Among 10 crystals that contain tellurium, find one with a shear modulus of 43 GPa (tolerance 1 GPa). Calculations: LDA in GPAW, one candidate per run. Here are the candidates with their volume per atom, taken from earlier calculations:

```
candidate     structure  volume per atom (Å³)
Cu3SbTe4          P-43m                 23.01
K2Li2TeS           Imma                 23.96
ZnCdTe2           P-4m2                 29.52
LiGa2CuTe4          I-4                 26.82
SnPb2TeSe2       I4/mmm                 28.22
BeTe        zinc blende                 21.43
Zn3Te2Se           P3m1                 24.94
MgZnCd2Te4          I-4                 30.88
LiAlTe2            R-3m                 22.96
ZnTe          rock salt                 21.77
```

Among crystals that contain tellurium, those with a larger volume per atom have mostly had a lower shear modulus in earlier results. That guides which candidate to try.

Starting with SnPb2TeSe2: 30 GPa. Too low. A smaller volume per atom should help, so the next candidate is Cu3SbTe4, with a volume per atom of 23.01 Å³. It gives 23 GPa. The result of Cu3SbTe4 moved away from the target, so the volume per atom is only part of the picture. As the value fell short of the target, ZnTe, whose volume per atom is smaller at 21.77 Å³, was calculated next and gave 30 GPa. Fell short. Next, BeTe, whose volume per atom is smaller at 21.43 Å³, gives 43 GPa. So this one matches 43 GPa, and the search ends here.